The mean nearest-neighbour distance of ZnS (R3m) as the strain along [11-20] under uniaxial stress is varied

This section finds the strain along [11-20] under uniaxial stress that gives ZnS (R3m) a mean nearest-neighbour distance of 2.3358 Å, within 0.0006 Å. All runs used Stillinger-Weber as implemented in LAMMPS 22 Jul 2025. Only -3.6, -2.4, -1.2 and 0 % are available as settings for the runs.

The first run, at 0 %, gives 2.3407 Å. The current result is too high. Because stretching a crystal usually moves its atoms apart, the search moved to −1.2 %, which gave 2.3356 Å. This meets the target within the tolerance. The search required two runs. Interpolated between runs, 2.3358 Å is reached at about −1.15 %.